Volume per atom of Ta2Nb3N5 (R-3m) as a function of pressure

At which pressure does the volume per atom of Ta2Nb3N5 (R-3m) reach 10.423 Å³, within 0.030 Å³? r2SCAN calculations in VASP 6.6.1 answer this. The entries for this crystal cover 0, 5, 10 and 20 GPa and no other settings.

A first calculation at 0 GPa yields 10.732 Å³. The current result is too high, and pressure lowers the volume per atom. The search therefore moves to 10 GPa. This gives 10.428 Å³. The result meets the target of 10.423 Å³ within the tolerance. The search is complete.